Candidate by candidate, r2SCAN calculations in GPAW test 11 crystals that contain iron for a net spin moment per atom within 0.050 μB of 0.813 μB. Before these calculations, PBE relaxes the crystal structures.

The following table collects the density of states near the Fermi level of each candidate, as known from earlier calculations.

```
candidate           DOS within 0.2 eV of the Fermi level (states/eV per atom)
CaFeCoSb2 (I-4m2)                                                        0.49
RbScFeN2 (P-4m2)                                                         0.40
FeSe (rock salt)                                                         1.43
FeN (rock salt)                                                          0.71
AlFeNiRu (F-43m)                                                         0.52
Fe2CoPd (P4/mmm)                                                         0.40
FeGe (P2_13)                                                             0.76
FePb (P2_13)                                                             0.68
FeSe (wurtzite)                                                          0.90
LiScFe2O4 (P4/mmm)                                                       0.27
FeCo7 (Pmm2)                                                             0.90
```

Among crystals that contain iron, a higher density of states near the Fermi level mostly goes with a larger net spin moment per atom, according to earlier results. The search uses this to pick its next candidate.

The first candidate is FeSe (rock salt), and its net spin moment per atom comes out at 1.914 μB.

Since the value lies above the target, we choose FeGe for its lower density of states near the Fermi level, 0.76 states/eV per atom. Its result is 0.880 μB.

A straight line through the last two results puts the target at a density of states near the Fermi level of about 0.72 states/eV per atom. Of the remaining candidates, FeN comes nearest with 0.71 states/eV per atom, and it gives 1.692 μB.

The value for FeN moves the wrong way. Other factors besides the density of states near the Fermi level are at work, so we keep searching. To bring the value down, we try LiScFe2O4, with a density of states near the Fermi level of 0.27 states/eV per atom, which is lower. It returns 0.829 μB.

The result meets the target of 0.813 μB, so this crystal is the answer.